I searched for the share of Ge replaced by Si that gives Ge3Sn (P3m1) a volume per atom of 25.9 Å³, accepting a deviation of 0.1 Å³. All runs used GFN1-xTB with tblite. No settings other than 0, 11.1, 55.6 and 100 % can be used for the runs.

At 55.6 %, the calculation gives 25.2 Å³. That is too low, and a single run does not show which way to go, so the next run was at 0 %. It gave 26.1 Å³.

A straight line through the last two runs reaches the target at about 12 %. The nearest available setting is 11.1 %, which gave 25.9 Å³. This lies within the tolerance, so the search ends here.